Calculations with LDA in VASP 6.6.1 locate the shear strain between [001] and [110] that brings the mean nearest-neighbour distance of SiO2 (rutile) to 1.7526 Å, within 0.0010 Å. The runs are restricted to 0, +2.25, +4.5 and +6.75 %.

Initially, at 0 %, the value is 1.7602 Å. A value above the target at the outermost setting leaves settings on one side only. The next, +2.25 %, yields 1.7525 Å. As this lies within the tolerance, no further runs are needed. The search took two runs.